### Finding the biaxial strain in the (0001) plane at which WMoTe2Se2 (P-6m2) reaches a target band gap

Question: at which biaxial strain in the (0001) plane does the band gap of WMoTe2Se2 (P-6m2) reach 0.56 eV, within 0.01 eV? Calculations with LDA in SIESTA answer it. The geometries are those relaxed beforehand with rev-vdW-DF2. Runs are possible only at -0.5, 0, +0.5 and +1 %.

At +0.5 %, the first result is 0.62 eV. That is too high. One run does not show which way to go, so a second run follows at 0 %. It gives 0.68 eV. The last two runs, joined by a straight line, point to about +1.00 %. The next run, at +1 %, the nearest available setting, gives 0.56 eV. That is within the tolerance. The search ends after three runs.